For HfTa2NbO8 (Imm2), the strain along [010] under uniaxial stress was sought at which the density equals 8.68 g/cm³, within 0.01 g/cm³. The answer was obtained from PBE calculations in VASP. The answer has to be looked for among -3, -2, -1 and 0 %, since runs are possible at these settings only.

At 0 %, the first run gave 8.63 g/cm³.

Because the result so far was too low and stretching a crystal usually lowers its density, -2 % was chosen next. It gave 8.72 g/cm³.

From a straight line through the last two runs, the target is expected at about -1.1 %. The closest available setting is -1 %, and it gave 8.68 g/cm³.

The tolerance is met by this value, so the search was concluded.